Selecting from crystals that contain titanium by density of states near the Fermi level

We searched 14 crystals that contain titanium for one with a density of states near the Fermi level of 1.578 states/eV per atom, within 0.030 states/eV per atom. Each candidate was calculated in turn with PBEsol in GPAW. We list below the mean nearest-neighbour distance of each candidate. The values come from earlier calculations.

| candidate | mean nearest-neighbour distance (Å) |
|---|---|
| TiTa2 (P-3m1) | 2.7969 |
| Ti3Sn (P6_3/mmc) | 2.8816 |
| TiTa2N3 (I4/mmm) | 2.1286 |
| Ti2Pd (I4/mmm) | 2.7114 |
| Ti2W2Si3Ge (Pmm2) | 2.6046 |
| TiWO5 (Pm) | 1.8744 |
| LaTi2S4I (P4/mmm) | 2.4710 |
| Zr3TiSi4 (Pm) | 2.5599 |
| Ti6Si2Ge (P-62m) | 2.5776 |
| TiPd4Ge (P-6m2) | 2.5582 |
| ZrTiSiGe (Pm) | 2.5764 |
| TiFe (CsCl type) | 2.5292 |
| Ba2ZrTiSe6 (P-3m1) | 2.7614 |
| Hf2Ti2Si3Ge (Pm) | 2.5261 |

For crystals that contain titanium, earlier results show that the density of states near the Fermi level is mostly higher where the mean nearest-neighbour distance is larger. The search made use of this. The first candidate is Ti2W2Si3Ge. Its density of states near the Fermi level is 0.407 states/eV per atom. To raise the result, we chose TiTa2, whose mean nearest-neighbour distance is larger (2.7969 Å). This gives 1.597 states/eV per atom. It is therefore the crystal we were looking for. The search took two runs.